Which of 9 crystals of space group R3 has a band gap of 3.41 eV, within 0.20 eV? We calculate the band gap one candidate at a time with PBE in GPAW.

We start from the mean atomic mass, already known for all candidates:

```
candidate,mean atomic mass (u)
Y3ScO6,41
SrMnFeAsO6,37
FeRuBi2O6,67
NaLiNb2O6,31
Sn3PO4F3,46
TaWMoP3,92
ScAl3Ga4S12,39
Mg2Zn2Ge3SnO12,35
HfFe2PbO6,59
```

The choice of candidates follows earlier results for crystals of space group R3, in which those with a higher mean atomic mass mostly show a smaller band gap.

1. Our first calculation, for TaWMoP3, yields 0.00 eV.
2. Since the value is too low, we try HfFe2PbO6, which has a lower mean atomic mass (59 u). It gives 0.94 eV.
3. The value falls short, and NaLiNb2O6 (mean atomic mass 31 u, which is lower) comes next, giving 3.34 eV.

This crystal meets the target of 3.41 eV, so the search ends after three runs.